The task was to identify which of 11 crystals that contain selenium has a band gap of 0.95 eV within 0.10 eV. The band gap was computed successively for individual candidates with HSEsol in VASP 6.6.1. The structures entering these calculations had been optimized with r2SCAN. The mean atomic mass of each candidate is already known and is listed below.

```
candidate          mean atomic mass (u)
Mn4Hg2SeS5 (P3m1)                    72
Cd6Te2Se3S (P3m1)                   100
Hg3Te2Se (Imm2)                     156
Mg3Te2Se (Imm2)                      68
Hg6Te2Se3S (P3m1)                   144
Zn2BeSeS2 (P3m1)                     47
Cd4Hg2SeS5 (P3m1)                    91
MgZnSe2 (R-3m)                       62
Zn6Te2Se3S (P3m1)                    76
Sc2GaInSe6 (R3)                      75
BaSrSn2Se6 (Imm2)                    94
```

Among crystals that contain selenium, a higher mean atomic mass has mostly been found together with a smaller band gap in earlier results, and the selection of candidates was guided accordingly.

1. The calculation for MgZnSe2, taken first, gives 1.17 eV.
2. Since the result is too high, Mg3Te2Se, whose mean atomic mass is higher at 68 u, was calculated next, giving 2.85 eV.
3. The value for Mg3Te2Se departs further from the target, against the expected trend, so the mean atomic mass evidently does not determine the outcome alone. To lower the result, we selected a crystal with a higher mean atomic mass: Hg6Te2Se3S, at 144 u. Its calculation yields 0.00 eV.
4. As the result falls short of the target, we turned to a crystal with a lower mean atomic mass, namely BaSrSn2Se6 (94 u), which yields 0.22 eV.
5. Since the result is too low, Mn4Hg2SeS5, whose mean atomic mass is lower at 72 u, was calculated next, giving 1.01 eV.

With the tolerance met, this crystal is identified as the one sought.